## Target volume per atom of Sr2CrReO6 (Fm-3m): search over the biaxial strain in the (111) plane

The biaxial strain in the (111) plane is varied until the volume per atom of Sr2CrReO6 (Fm-3m) lies within 0.040 Å³ of 12.863 Å³. The volume per atom is obtained with CHGNet 0.3.0 in the chgnet package. Only the settings -3, -1.5, 0, +1.5 and +3 % are available for calculation.

Starting at 0 %, the result is 12.426 Å³. The search has so far given a value that is too low. We used the fact that stretching a crystal usually gives it more volume to choose the next setting. That setting is +3 %. The result is 12.856 Å³. The deviation from 12.863 Å³ is within the tolerance. In total, the search took two runs.